ZnSnAs2 (I-42d): finding the pressure for a given lattice parameter a

The lattice parameter a of ZnSnAs2 (I-42d) is to be brought to 5.758 Å, within 0.009 Å, by choosing the pressure. Each run is a PBE calculation in VASP 6.6.1. Calculations can only be run at the following settings: 0, 1.5, 3 and 6 GPa.

The first run, at 1.5 GPa, gives 5.889 Å. The current result is too high. Given that pressure usually shortens the lattice parameters, 6 GPa is the sensible next choice, and it yields 5.761 Å. This is within the tolerance of the target, so the search ends here.